**Finding the pressure that gives SiC (zinc blende) a chosen lattice parameter a**

We seek the pressure at which SiC (zinc blende) has a lattice parameter a of 4.3808 Å, to within 0.0030 Å, and determine it with PW91 calculations in VASP. Only a discrete set of settings can be examined here, namely 0, 2.5, 5, 7.5 and 10 GPa.

We begin at 2.5 GPa and obtain 4.3627 Å. It helps here to recall that pressure usually shortens the lattice parameters. The value obtained so far is too low, so the next run uses 0 GPa, on the side this indicates, and yields 4.3794 Å. This lies within the tolerance of the target, so the search ends after two runs.